# The biaxial strain in the (001) plane that brings Na4SeS (P4/mmm) to a chosen density

The density of Na4SeS (P4/mmm) should come to 2.283 g/cm³, within 0.006 g/cm³. The question is which biaxial strain in the (001) plane achieves this, and PBEsol calculations in VASP settle it. Runs were possible at a fixed set of values, namely -2, -1, 0, +1 and +2 %.

At 0 %, the first calculation yields 2.314 g/cm³. A known effect guides the next step: stretching a crystal usually lowers its density. The value so far is too high. So the search moves to +1 %. That run gives 2.283 g/cm³. It lies within the tolerance of the target. No further run is needed.